### Search over biaxial strain in the (0001) plane for the Fermi velocity of Re (hcp)

The biaxial strain in the (0001) plane giving Re (hcp) a Fermi velocity of 4.82 ×10⁵ m/s (within 0.08 ×10⁵ m/s) is sought. Each run uses PBE in SIESTA 5.4.2. Runs are available only at -2.4, -1.2, 0, +1.2 and +2.4 %.

Start at 0 %. Result: 5.00 ×10⁵ m/s.

Too high. One run does not show the direction, so a second run at -2.4 %: 5.73 ×10⁵ m/s.

The last step went the wrong way, so the next run is at +1.2 %. It gives 4.61 ×10⁵ m/s.

No setting meets the tolerance. 0 % and +1.2 % are neighbouring settings and the target of 4.82 ×10⁵ m/s lies between their results, but neither is close enough. Closest: 0 %, at 5.00 ×10⁵ m/s. Linear interpolation between the two reaches the target at about +0.6 %.